# Worked example: searching crystals that contain cadmium for a given Young's modulus

Suppose a Young's modulus of 110 GPa is required, within 4 GPa. Which of 11 crystals that contain cadmium provides it? We calculate candidates one at a time, using VASP with r2SCAN.

Earlier calculations give the following values of volume per atom for the candidates.

| candidate | structure | volume per atom (Å³) |
|---|---|---|
| HgCdTe2 | P-4m2 | 35.410 |
| YCdPd | half-Heusler | 24.297 |
| MgCd2Te3 | P6_3mc | 34.770 |
| TaCd3 | Cu3Au type | 19.377 |
| Mg3CdTe4 | P-43m | 34.097 |
| CdPt3 | Cu3Au type | 16.128 |
| Be4CdSe3S2 | I-4m2 | 18.014 |
| Cd2HgSeS2 | P3m1 | 26.806 |
| Al2CdSe4 | spinel | 22.901 |
| CdHgSeS | Pmm2 | 27.505 |
| Cd2SnO4 | spinel | 13.988 |

Since earlier results for crystals that contain cadmium show that a larger volume per atom mostly comes with a lower Young's modulus, the volume per atom serves as a guide.

1. A first calculation on HgCdTe2 returns 38 GPa.
2. Too low, then. Next is YCdPd, whose volume per atom of 24.297 Å³ is smaller, and it yields 53 GPa.
3. As the value falls short of the target, the next candidate should have a smaller volume per atom. This is Cd2SnO4, at 13.988 Å³, which gives 113 GPa.

This is the crystal we were looking for, so the search ends.